It was to be found which of 10 crystals that contain tin reaches a band gap of 0.72 eV, within 0.04 eV. For this, the candidates were calculated one at a time with optB88-vdW, using CP2K. Before these calculations, the structures were relaxed with PBE+D3(BJ). Below, each candidate is given with its mean atomic mass, which was known in advance.

\begin{tabular}{lr}
\hline
candidate & mean atomic mass (u) \\
\hline
MgSnO2 (Pm) & 43.75 \\
ZrHfSnTe6 (P3m1) & 128.22 \\
ZrSnS4 (P3m1) & 56.36 \\
ZrSnSe2S2 (P2/m) & 72.00 \\
ZrHfSn2S8 (Pm) & 63.63 \\
HfSn2Se2S4 (Cm) & 78.01 \\
PtSnSe2S2 (P3m1) & 89.31 \\
Sn4Se3S5 (P3m1) & 72.67 \\
NbSnS4 (C2/m) & 56.64 \\
PtSnS4 (P3m1) & 73.67 \\
\hline
\end{tabular}

Among crystals that contain tin, earlier results indicate that the band gap is mostly smaller where the mean atomic mass is higher. This served as a guide in the search.

The first candidate taken was ZrSnSe2S2, and its band gap came out as 0.00 eV. Too low a result was obtained, and the next candidate, MgSnO2, was picked for its lower mean atomic mass of 43.75 u. Its result is 1.43 eV. By a linear estimate through the last two results, the target lies at a mean atomic mass of about 57.78 u. Among the remaining candidates, NbSnS4 is closest, at 56.64 u, and gave 0.00 eV. From a straight line through the last two results, a mean atomic mass of about 50.15 u would be needed. ZrSnS4, with 56.36 u, is the closest of those left and gave 0.88 eV. Based on the runs so far and the rule that guided them, a mean atomic mass between 56.36 u and 56.64 u would be required. None of the remaining candidates lies in that interval, so the search has been ended. ZrSnS4 came closest, at 0.88 eV.